**Dependence of the minimum direct gap of CuBiSeO (P4/nmm) on pressure**

For CuBiSeO (P4/nmm), the pressure is sought at which the minimum direct gap comes to 0.534 eV, with a tolerance of 0.030 eV. The runs are PBE calculations performed in VASP 6.6.1. Runs can be performed at 0, 4, 8 and 16 GPa and at no other settings.

A first calculation at 0 GPa gives 0.314 eV. The search began at an extreme of the available settings. The value obtained there was too low, which leaves only settings on one side. Of these, 8 GPa is taken next and gives 0.690 eV. A linear estimate from the last two runs gives about 4.7 GPa. Since 4 GPa is the nearest available setting, it is used next, yielding 0.526 eV. Since this is within the tolerance, the search terminates here, having required three runs.